We searched for the share of S replaced by Se that brought the formation energy of W3MoTe2S6 (Pm) to -0.7393 eV/atom, within 0.0100 eV/atom, using PET-OMat-S+D3(BJ) calculations in UPET. Calculations were possible only at 0, 16.7, 50, 83.3 and 100 %, so the search was restricted to these settings.

The first run, at 83.3 %, gave -0.4966 eV/atom. Because the value was too high and one run could not tell the direction, the next run was placed at 100 %. It gave -0.4570 eV/atom.

Since the last step had moved away from the target, the next run was at 16.7 %, on the opposite side. The result was -0.6874 eV/atom. The change was in the right direction but too small, so we went on to 0 % and obtained -0.7343 eV/atom. The value fell within the tolerance around the target of -0.7393 eV/atom, which ended the search.